Calculations with PBEsol in VASP were made, one candidate at a time, to find which of 11 crystals of space group Amm2 that contain arsenic reached a mean nearest-neighbour distance of 2.676 Å, within 0.030 Å. The following table lists the known mean atomic mass of each candidate.

```
candidate        mean atomic mass (u)
Mg4AsBrCl4                       39.4
Sr2Pd4BiAsP2                     94.7
MgSiAs2O8                        27.5
AlIn3AsP3                        67.4
GaB3As2N2                        35.0
Al2Ga2In4Sb3As5                  87.0
In4SbAs3                        100.7
Al3GaAsP3                        39.8
Cd2Ag2AsPO8                      48.2
KHf2AsO6                         56.7
AlGa2InAs4                       72.6
```

For crystals of space group Amm2 that contain arsenic, a higher mean atomic mass had mostly coincided with a larger mean nearest-neighbour distance in earlier results, so candidates were selected with this in mind. Starting with Al2Ga2In4Sb3As5, the mean nearest-neighbour distance was found to be 2.560 Å. As the result lay below the target, Sr2Pd4BiAsP2 was taken next for its higher mean atomic mass of 94.7 u, and it gave 2.629 Å. The last two results, joined by a straight line, pointed to a mean atomic mass of about 99.9 u. The nearest remaining candidate, In4SbAs3 with 100.7 u, gave 2.660 Å. With 2.660 Å, In4SbAs3 met the target, and the search ended after three runs.